Search among crystals of space group P3m1 for a given volume per atom

One candidate at a time, r2SCAN+rVV10 calculations in VASP 6.6.1 are used to find which of 12 crystals of space group P3m1 reaches a volume per atom of 20.73 Å³, to within 0.60 Å³.

The candidates are listed with their known mean atomic masses:

```
candidate,mean atomic mass (u)
PTeI,95.16
GeS,52.34
Ge2BiSbS5,70.70
InAuSb2,138.83
ZrPd4Te5Se5,103.32
TaMoSeS3,75.34
PbIBr,138.00
Zr5TaC4,68.51
ZnBeS2,34.63
Mo2Se3S,76.81
In2Sb3As4N3,78.05
BePbS2,70.08
```

Earlier results for crystals of space group P3m1 show that those with a higher mean atomic mass mostly have a larger volume per atom. This trend, which holds for crystals of space group P3m1, was used to guide the choice.

1. The search begins with TaMoSeS3, which gives 19.47 Å³.
2. Below target, hence a candidate with a higher mean atomic mass: Mo2Se3S (mean atomic mass 76.81 u) gives 20.00 Å³.
3. This is too low, so a crystal with a higher mean atomic mass is taken next: PTeI, with 95.16 u. It gives 29.83 Å³.
4. Linear estimate: mean atomic mass about 78.17 u. The closest remaining candidate is In2Sb3As4N3, at 78.05 u. Result: 20.83 Å³.

This matches the target within the tolerance, and the search ends with this crystal.